The question was which of 9 crystals of space group Pmm2 had a minimum optical phonon frequency of 76.1 cm⁻¹, within 2.0 cm⁻¹. The minimum optical phonon frequency was calculated with r2SCAN in VASP 6.6.1, one candidate at a time. Earlier calculations had already given the volume per atom for every candidate. These values are collected below.

```
candidate	volume per atom (Å³)
AlGa2InSb4	30.55
ScCuSO	14.79
In4AsP3	26.39
Al3BN4	9.23
TaNb3Sb2As2	19.44
Mg3AsP	22.76
ScCuSeO	16.10
InBAsP	19.03
ScCuTeO	18.37
```

Among crystals of space group Pmm2, a larger volume per atom had mostly gone with a lower minimum optical phonon frequency in earlier results. The choice of candidates followed this trend.

1. The search began with Al3BN4, which gave 208.3 cm⁻¹.
2. Since the result was too high, the search moved to In4AsP3, a crystal with a larger volume per atom of 26.39 Å³. Its value was 55.8 cm⁻¹.
3. By a linear estimate through the last two results, the target lay at a volume per atom of about 24.11 Å³. Of those not yet calculated, Mg3AsP, at 22.76 Å³, came closest. It gave 111.1 cm⁻¹.

After three runs, the search was brought to a close with no crystal found. The results gathered up to that point, read according to the guiding rule, placed the volume per atom of the sought crystal between 22.76 Å³ and 26.39 Å³. No remaining candidate had a value in that interval, and the closest result had been 55.8 cm⁻¹ for In4AsP3.